We want the biaxial strain in the (11-20) plane at which the strain normal to the plane of GaBP2 (P3m1) reaches 0.4 %, within 0.1 %. PET-MAD-S 1.6 calculations in UPET 0.3.1 answer this. We can run the calculation only at -1.6, -0.8, +0.8 and +1.6 %.

We begin with −1.6 %. This gives 0.8 %. Here a crystal that is stretched in a plane usually gets thinner across it. Our result is too high, so +0.8 % is the sensible next step. It yields −0.4 %. The last two runs give a linear estimate of about −0.80 %. We choose −0.8 %, the closest setting, and find 0.4 %. This meets the target of 0.4 %. The search ends.